For YSc2In2N5 (Imm2), the biaxial strain in the (001) plane giving a maximum zone-centre phonon frequency without LO shift of 612.75 cm⁻¹, with a tolerance of 1.00 cm⁻¹, was searched for. The calculations were carried out at the LDA level using the unnamed code. Only the settings -2, -1, 0, +1 and +2 % can be used for the runs.

The starting point was 0 %, for which 607.32 cm⁻¹ was found.

The first value lies below the target. To establish which way to proceed, a second run was carried out at +1 %. The result was 600.87 cm⁻¹.

The last two results, joined by a straight line, place the target at about −0.8 %. At −1 %, the nearest setting available, 613.13 cm⁻¹ was obtained.

The tolerance is met, and the search is concluded with three runs in total.